The question addressed here is at which biaxial strain in the (001) plane the volume per atom of SiGeSn2 (Pmm2) comes to 27.80 Å³, allowing a deviation of 0.03 Å³. Calculations with PBEsol, run in GPAW 26.7.0, are used to answer it. Because runs are possible only at -0.75, 0, +0.75 and +1.5 %, any setting outside this list lies beyond what the data set can address.

The initial run is made at 0 % and gives 27.58 Å³. The result up to here was too low. Given that stretching a crystal usually gives it more volume, the appropriate next setting was +0.75 %, and it gave 27.80 Å³. That result lies close enough to the target of 27.80 Å³, and no further runs were needed.